# Search over biaxial strain in the (100) plane for a wanted maximum atomic spin moment of MnFeNi2 (Cmmm)

Sought: the biaxial strain in the (100) plane at which MnFeNi2 (Cmmm) has a maximum atomic spin moment of 2.74 μB, within 0.01 μB. Calculations with PBEsol in VASP 6.6.1. Calculations can be run at -1.2, 0, +1.2 and +2.4 % and at no other settings.

At 0 % the value is 2.80 μB. Too high, direction unknown from one run. Second run at +1.2 % gives 2.86 μB. A straight line through the last two runs reaches the target at about -1.2 %. The nearest available setting, -1.2 %, gives 2.74 μB. The search is complete after three runs, as this result lies within tolerance.